Choosing one of the crystals of space group Pnma by its mean nearest-neighbour distance

My aim was to find a crystal among 10 crystals of space group Pnma with a mean nearest-neighbour distance of 2.8141 Å, allowing a deviation of 0.0300 Å. Each candidate was calculated separately with SevenNet-l3i5+D3(BJ) in SevenNet.

Since the mean atomic mass was already available for all candidates, I collected it in this table.

```
candidate  mean atomic mass (u)
CaHfO3                    53.31
SbSI                      93.57
GdScO3                    50.04
BiSI                     122.65
BiSBr                    106.98
BiSCl                     92.16
CaF2                      26.02
AsPO4                     28.32
SrZrO3                    45.37
EuH2                      51.33
```

Since earlier results for crystals of space group Pnma show that a higher mean atomic mass mostly means a larger mean nearest-neighbour distance, I used the mean atomic mass to decide where to look next.

I began the search with GdScO3 and obtained 2.1279 Å. This was too low, so I chose a crystal with a higher mean atomic mass next: BiSI, whose mean atomic mass is 122.65 u. It gave 2.8329 Å. This crystal is the one I was looking for, so the search ended there.